Calculations with PET-OMat-S, carried out in UPET 0.3.1, were used to determine the biaxial strain in the (001) plane at which the volume per atom of Ni3Pt3Si2Ge (I-4m2) equals 14.727 Å³ within 0.009 Å³. The search is restricted to the computed settings, namely -0.75, 0, +0.75 and +1.5 %.

A first calculation at 0 % gives 14.669 Å³.

As stretching a crystal usually gives it more volume, and the value obtained so far was too low, the search continued with +0.75 %. The result was 14.725 Å³. As the result falls within the tolerance, the search is complete.